CP2K calculations with PBEsol guide the search. The target is a volume per atom of 20.4 Å³ for Si4Ge4SnC (R3m), within 0.1 Å³. We vary the pressure. Our data set gives results at 0, 1, 2 and 4 GPa only.

Run one uses 0 GPa and yields 20.9 Å³. Physics points the way here: pressure lowers the volume per atom. With the value too high, we pick 1 GPa. The result is 20.6 Å³.

We draw a straight line through the last two results. It hits the target near 1.7 GPa. We run at 2 GPa, the closest setting, and get 20.4 Å³. This is close enough. We end the search here.